Calculations with PBEsol in VASP 6.6.1 search 9 crystals that contain fluorine for a minimum direct gap of 6.743 eV, within 0.200 eV, one candidate at a time. The crystal structures rest on a relaxation with PBE, carried out before the present calculations. We already know the mean atomic mass of every candidate and list it below.

| candidate | mean atomic mass (u) |
|---|---|
| Rb2PtF6 (P-3m1) | 53.33 |
| SrMgF4 (P4/mmm) | 31.32 |
| MgF2 (rutile) | 20.77 |
| Pb2ClOF (Cmme) | 96.97 |
| BaTiF6 (R-3) | 37.40 |
| CaMgF4 (Cmmm) | 23.40 |
| HfSn3F10 (Pmmm) | 51.76 |
| SrCa2F6 (I4/mmm) | 31.31 |
| CsCdIF2 (Pmmm) | 82.04 |

Earlier results indicate that, within crystals that contain fluorine, the minimum direct gap is mostly smaller where the mean atomic mass is higher. This trend guides the selection.

First in line is SrMgF4, with a calculated minimum direct gap of 5.647 eV. Since the value is too low, the search moves to MgF2, whose mean atomic mass is lower at 20.77 u. Its result is 6.641 eV. This crystal is the one the search looks for, so the search ends.